Which pressure gives Cu6RhIr (P-6m2) a mean nearest-neighbour distance of 2.575 Å, to within 0.003 Å? We find out by calculating with MACE-MPA-0 in MACE 0.3.16. Here the calculations cover 0, 4, 8 and 12 GPa and no other settings.

We begin with 0 GPa, which gives 2.598 Å. Right now we are too high. Here the physics helps: pressure usually brings the atoms closer together. That points us to 4 GPa, which gives 2.576 Å. That falls inside the tolerance around the target, and we are done after two runs.